**The search for a specified longitudinal speed of sound among crystals that contain zirconium**

We look among 11 crystals that contain zirconium for one with a longitudinal speed of sound of 8.16 km/s, within 0.09 km/s. The candidates are calculated one after the other with MACE-MPA-0, using MACE. Each candidate's volume per atom, known from earlier work of this kind, is given in the table that follows.

| candidate | structure | volume per atom (Å³) |
|---|---|---|
| Zr5Bi3As | P6_3/mcm | 22.38 |
| Zr2HfTa5Si4 | Cmm2 | 17.20 |
| Ba3Zr2TiO9 | P4/mmm | 14.69 |
| ZrWSi4 | P2 | 14.85 |
| CaZrSeO2 | P4/mmm | 19.10 |
| Zr2V3Mn | R-3m | 16.01 |
| ZrTiN2 | P4/mmm | 11.13 |
| Zr6ZnSb2 | P-62m | 21.76 |
| ZrHfSiGeO8 | P2 | 10.42 |
| Sr2ZrTaO6 | P4/mmm | 14.05 |
| ZrVMoN3 | I4mm | 10.77 |

Since earlier results for crystals that contain zirconium show the longitudinal speed of sound mostly to be lower when the volume per atom is larger, the candidates are chosen with this in mind.

We start with CaZrSeO2. Its longitudinal speed of sound is 6.21 km/s.

The result is below the target. We therefore move to a smaller volume per atom and take ZrTiN2 (11.13 Å³), which gives 8.22 km/s.

This crystal is therefore the one we were looking for, and no further candidates need checking.